The biaxial strain in the (001) plane at which HfNiSi (half-Heusler) reaches a set mean nearest-neighbour distance

Runs with PBE in VASP are used to find the biaxial strain in the (001) plane at which HfNiSi (half-Heusler) reaches a mean nearest-neighbour distance of 2.501 Å. A deviation of up to 0.002 Å is accepted. Calculations are available only at -2.25, -1.5, -0.75 and 0 %.

The search starts at 0 %. The result is 2.504 Å.
A result that is too high calls for a change of setting. The change is chosen because stretching a crystal usually moves its atoms apart. -1.5 % is taken next. It yields 2.489 Å.
The runs at -1.5 % and 0 % lie on either side of the target. A run at -0.75 % follows. Its result is 2.496 Å.
Between -0.75 % and 0 % there is no further setting. Their results enclose the target of 2.501 Å. Neither lies within the tolerance. 0 % is closest, with 2.504 Å. The target would be reached at about -0.28 % on a straight line.